Matching a set density of states near the Fermi level within crystals that contain ruthenium

One candidate at a time, the density of states near the Fermi level of 13 crystals that contain ruthenium is calculated with PBEsol in SIESTA until one comes to 0.415 states/eV per atom, within 0.040 states/eV per atom. All calculations start from structures previously relaxed with PBE. Each candidate's mean atomic mass is available in advance, as listed here.

| candidate | mean atomic mass (u) |
|---|---|
| Ta3Ru5W2 (P2/m) | 142 |
| NiRu (P3m1) | 80 |
| BaRuO3 (cubic perovskite) | 57 |
| Sr2RuSnO6 (I4/m) | 49 |
| FeRu (Cmmm) | 78 |
| Al2CoRu (P4/mmm) | 53 |
| CoNiPdRu (Pmmm) | 81 |
| RuPbO3 (cubic perovskite) | 71 |
| Co2NiRuSi4 (R-3m) | 49 |
| Co2RhRu (Cm) | 80 |
| CoRuSi2 (P4mm) | 54 |
| Ni2RuSn (Heusler) | 84 |
| Hf4Ru2BN (P-3m1) | 118 |

In earlier results for crystals that contain ruthenium, the density of states near the Fermi level is mostly higher when the mean atomic mass is higher. This is used to choose the next candidate. The first candidate is CoNiPdRu, with a calculated density of states near the Fermi level of 1.383 states/eV per atom. This is too high, so the next candidate has a lower mean atomic mass: Sr2RuSnO6, with 49 u. It gives 0.447 states/eV per atom. This is the crystal sought, and the search ends.